At what biaxial strain in the (010) plane does the volume per atom of Zr2CoAg (Amm2) come to 18.54 Å³? A result within 0.01 Å³ is accepted, and each run is made with PBE in VASP 6.6.1. Calculations can be carried out at the following settings only: -1.5, -1, -0.5 and 0 %.

A first run is made at 0 %, and a value of 18.60 Å³ is obtained. The next setting is fixed by the observation that stretching a crystal usually gives it more volume. As the present value is too high, the run is made at -0.5 %. It gives 18.54 Å³. The required value, 18.54 Å³, is reproduced within the tolerance, and the search is concluded.